### Locating the wanted volume per atom among crystals of three elements

Goal: a volume per atom of 12.681 Å³, within 0.400 Å³, among 11 crystals of three elements. One candidate per run, calculated with PBEsol in GPAW 26.7.0.

The mean atomic mass of each candidate is already known:

| candidate | structure | mean atomic mass (u) |
|---|---|---|
| VSiGe | F222 | 50.6 |
| Ge3Sn2C7 | P3m1 | 44.9 |
| MnAlPb | P4/nmm | 96.4 |
| CsLuSe2 | R-3m | 116.5 |
| SiGe3O8 | R-3 | 31.2 |
| Ti3AlRh4 | Im-3m | 72.8 |
| TaGe2B | P3m1 | 84.3 |
| Zn3SbAs | Pm-3m | 78.6 |
| ZrMnC | I-4m2 | 52.7 |
| Al2CuAu | P-3m1 | 78.6 |
| Li2MgAg3 | P-3m1 | 60.3 |

In earlier results on crystals of three elements, mean atomic masses and volumes per atom mostly rise together, a higher mean atomic mass going with a larger volume per atom. The search relies on this.

The search starts with Zn3SbAs, whose volume per atom comes out as 21.761 Å³. To lower the result, Ge3Sn2C7 is tried, with a lower mean atomic mass of 44.9 u. It gives 12.519 Å³. With this crystal the target 12.681 Å³ is met, and the search ends after two runs.